**Finding the biaxial strain in the (0001) plane that gives CaCd2As2 (P-3m1) a chosen mean nearest-neighbour distance**

For CaCd2As2 (P-3m1), the question is which biaxial strain in the (0001) plane gives a mean nearest-neighbour distance of 2.80 Å within 0.01 Å. It is answered with WC calculations, run in SIESTA. Only the settings -1.5, 0, +1.5 and +3 % are available for runs.

The result of the first run, at 0 %, is 2.77 Å.
Here the value is too low, and stretching a crystal usually moves its atoms apart. This points to +3 % as the next setting, which yields 2.82 Å.
A straight line through the last two runs reaches the target at about +1.8 %. The nearest available setting is +1.5 %, which gives 2.80 Å.
The result lies within the tolerance, and the search stops here.